Reaching a wanted volume per atom in Ga2AsP (P-4m2): a scan of the biaxial strain in the (001) plane

At which biaxial strain in the (001) plane does the volume per atom of Ga2AsP (P-4m2) come to 21.83 Å³, within 0.04 Å³? This is answered with calculations using MACE-MPA-0 in MACE 0.3.16. The choice is limited to -1.6, -0.8, 0, +0.8 and +1.6 %, because runs were possible only at these settings.

We start at 0 %, which gives 22.20 Å³. Up to this point the value was too high. It is known that stretching a crystal usually gives it more volume, so the search moved to -1.6 % and obtained 21.83 Å³. This is within the tolerance, so the search ended after two runs.